Exercise: finding a target formation energy among crystals of space group F-43m

We search 12 crystals of space group F-43m for a formation energy of -2.850 eV/atom, with a tolerance of 0.100 eV/atom, calculating one candidate at a time with MACE-MPA-0 in MACE 0.3.16.

Earlier calculations have already provided the mean nearest-neighbour distance for all the candidates, which are listed here.

```
candidate,mean nearest-neighbour distance (Å)
SrTiSnPbSe6,2.758
InAgAu2,2.911
ScNbIr6B,2.247
BaSrSnPbO6,2.263
Si8Ge7C,2.278
AlCu2Mo,2.592
NbMnAlCo,2.585
LiPtRhBi,2.804
KLaHfSnO6,2.219
TaAlAgRu,2.739
Sc4ZnCdO8,2.097
BaCaYPO6,2.014
```

Previous work on crystals of space group F-43m shows that a larger mean nearest-neighbour distance mostly comes with a higher formation energy, which gives us a sensible order in which to try the candidates.

For LiPtRhBi, the first candidate, the calculated formation energy is -0.283 eV/atom. To bring the value down, we pick a crystal with a smaller mean nearest-neighbour distance: KLaHfSnO6, at 2.219 Å. This gives -2.790 eV/atom. This is the crystal we were looking for, so the search stops here.